At which thickness of a film with (001) faces does the minimum direct gap of AlAs (Pa-3) reach 2.890 eV? We allow a tolerance of 0.060 eV and find the answer with HSE06@PBE calculations in GPAW 26.7.0. The crystal structures used here were relaxed beforehand with a different method, r2SCAN. Only the following settings are open to us for calculations: 3.5, 7, 10.4 and 13.9 Å. Any answer must come from one of these.

Our first calculation is at 7 Å, and the result is 2.737 eV. This is too low. From one run alone we cannot tell which way to move, so a second run is made at 10.4 Å. It gives 2.146 eV. That step moved us away from the target. So we turn around and try 3.5 Å, on the other side, which gives 2.900 eV. This is within the tolerance, so we stop. In total the search needed three runs.